We seek, among 13 crystals that contain silicon, a crystal whose minimum direct gap equals 4.360 eV to within 0.200 eV. Each candidate is computed in turn with PBE+D3(BJ) in CP2K. The mean atomic mass of each candidate is already known and listed below.

```json
[
  {"candidate": "MgSiN2 (Pna2_1)", "mean atomic mass (u)": 20.1},
  {"candidate": "SiO2 (P6_3/mmc)", "mean atomic mass (u)": 20.0},
  {"candidate": "BaSiN2 (R3m)", "mean atomic mass (u)": 48.4},
  {"candidate": "SiC (wurtzite)", "mean atomic mass (u)": 20.0},
  {"candidate": "SiPbN2 (R3m)", "mean atomic mass (u)": 65.8},
  {"candidate": "Si2Ge3SnN8 (Pm)", "mean atomic mass (u)": 36.1},
  {"candidate": "CdAg2SiSe4 (I-4)", "mean atomic mass (u)": 84.0},
  {"candidate": "SiGeO4 (Cmmm)", "mean atomic mass (u)": 27.5},
  {"candidate": "Ca2SiO4 (P2_1/c)", "mean atomic mass (u)": 24.6},
  {"candidate": "SiGe3 (P3m1)", "mean atomic mass (u)": 61.5},
  {"candidate": "Li2CdSiSe4 (I-4)", "mean atomic mass (u)": 58.8},
  {"candidate": "SiPbO4 (I4_1md)", "mean atomic mass (u)": 49.9},
  {"candidate": "Si3N4 (P6_3/m)", "mean atomic mass (u)": 20.0}
]
```

The choice of candidates relies on a trend from earlier results for crystals that contain silicon: a higher mean atomic mass mostly goes with a smaller minimum direct gap.

We begin with SiGe3, obtaining 0.255 eV. A lower mean atomic mass is needed, and SiO2 (20.0 u) is calculated next, returning 6.716 eV. Next comes Si2Ge3SnN8, whose mean atomic mass of 36.1 u is closest to the linear estimate of 35.1 u. Its result is 2.226 eV. Following a straight line through the last two results points to a mean atomic mass of roughly 28.4 u. The nearest candidate, SiGeO4 with 27.5 u, gives 2.640 eV. Next is MgSiN2, whose mean atomic mass of 20.1 u is lower. Its result is 4.518 eV. Matching the target of 4.360 eV, this crystal is the one sought, found after five runs.